We want to find the share of In replaced by Al at which GaInP2 (Cm) has a density of 3.18 g/cm³, within 0.06 g/cm³. To find it, we use calculations with PET-MAD-S 1.6, carried out in UPET. Calculations are available only at the following settings: 0, 33.3, 66.7 and 100 %.

The first run, at 66.7 %, gives 3.65 g/cm³. The value is too high. Since one run cannot tell us in which direction to move, we try a second setting, 100 %, and obtain 3.17 g/cm³. That is close enough to 3.18 g/cm³, and the search stops after two runs.